### Search of crystals that contain strontium for a target minimum direct gap

Candidates: 12 crystals that contain strontium. The minimum direct gap of each is calculated in turn with rSCAN in GPAW until one reaches 4.769 eV within 0.090 eV. The geometries used here come from an earlier relaxation with PBEsol. The candidates and their known mean atomic mass values are as follows.

```
candidate          structure  mean atomic mass (u)
SrCaTi2O6               Imm2                    32
SrTiO3                I4/mcm                    37
SrHfO3                I4/mcm                    63
SrHfO3                   R3m                    63
SrCaTi2O6              I-42m                    32
Sr2NbGaO6              Fm-3m                    43
SrTiO3      cubic perovskite                    37
Sr2TaGaO6              Fm-3m                    52
BaSrZrTiO6              Pmm2                    46
Sr2HfTiO6               I4/m                    50
SrLi2PbH6             P4/mmm                    31
BaSrLi2H6             P4/mmm                    24
```

Earlier results for crystals that contain strontium show that a higher mean atomic mass mostly goes with a larger minimum direct gap. This guides the choice among crystals that contain strontium.

1. The search starts with Sr2TaGaO6, which gives 4.484 eV.
2. The last value is too low. Moving to a higher mean atomic mass, the next candidate is SrHfO3 (I4/mcm), with 63 u. It gives 4.777 eV.

The target of 4.769 eV is met by this crystal, and the search stops here.